Mean nearest-neighbour distance of Zr2SiGeO8 (I-4) as a function of biaxial strain in the (001) plane

The target is a mean nearest-neighbour distance of 1.775 Å for Zr2SiGeO8 (I-4), within 0.001 Å. The setting to vary is the biaxial strain in the (001) plane. Each run uses PBE in CP2K. We can run the calculation at -3, -2, -1 and 0 % only.

First run: 0 %. Result: 1.803 Å. The current value is too high. Physics tells us that stretching a crystal usually moves its atoms apart. This points to -1 %, which gives 1.794 Å. A linear estimate from the last two runs gives about -3.1 %. The closest setting we can use is -3 %. The result is 1.776 Å. The value lies within the tolerance, so we stop.